## Screening crystals that contain iodine for a target minimum optical phonon frequency

We look among 9 crystals that contain iodine for one with a minimum optical phonon frequency of 29.0 cm⁻¹, within 1.0 cm⁻¹. Each candidate is calculated separately with PBE+D3(BJ) in the unnamed code. Previous calculations have already given the bulk modulus of all candidates, summarised below.

| candidate | structure | bulk modulus (GPa) |
|---|---|---|
| Cd2AsI | R3m | 26.50 |
| AgBiPI | R3m | 51.98 |
| MnPbI4 | R-3m | 16.23 |
| NaInI4 | P3m1 | 21.62 |
| MoPI | P6_3mc | 72.49 |
| CdPbI4 | P3m1 | 15.47 |
| MgCdPI | P3m1 | 26.57 |
| CdPbI4 | R-3m | 15.46 |
| BiSbS2I2 | Pmn2_1 | 22.15 |

Earlier results for crystals that contain iodine show that those with a higher bulk modulus mostly have a higher minimum optical phonon frequency. We use this to decide which candidate to try next.

For NaInI4, the first crystal we calculate, the minimum optical phonon frequency is 21.5 cm⁻¹.

The result is below target, so Cd2AsI, with a higher bulk modulus of 26.50 GPa, is next. It gives 28.5 cm⁻¹.

This crystal matches the target of 29.0 cm⁻¹, and the search ends after two runs.